Take Bi2Sb2Te3Se3 (Cm). Which share of Te replaced by S gives it a volume per atom of 30.2 Å³, to within 0.2 Å³? We'll find out by running PBE+D3(BJ) in VASP 6.6.1. We can't pick any setting we like. We can run at 0, 33.3, 66.7 and 100 %, and only there.

First run: 66.7 %. Result: 27.4 Å³.

We're below the target. Which way to move? One run can't say. So we try 0 %, and get 30.3 Å³.

Close enough to 30.2 Å³. We can stop.